Which biaxial strain in the (0001) plane gives Mo2Se3S (P-3m1) a minimum direct gap of 1.928 eV, within 0.020 eV? Calculations with HSE06@PBE, carried out in GPAW 26.7.0, settle this. Before these calculations, all structures had been relaxed with r2SCAN+D3(BJ). Calculations are available only at -1.5, -0.75, 0, +0.75 and +1.5 %.

Starting at +0.75 %, the calculation returns 1.748 eV. This value is too low. One run does not show which way to move, so a second run is made at -0.75 %. It gives 1.937 eV. The target of 1.928 eV is thus met within the tolerance. The search ends after two runs. By interpolating between the runs, a value of precisely 1.928 eV is expected near -0.679 %.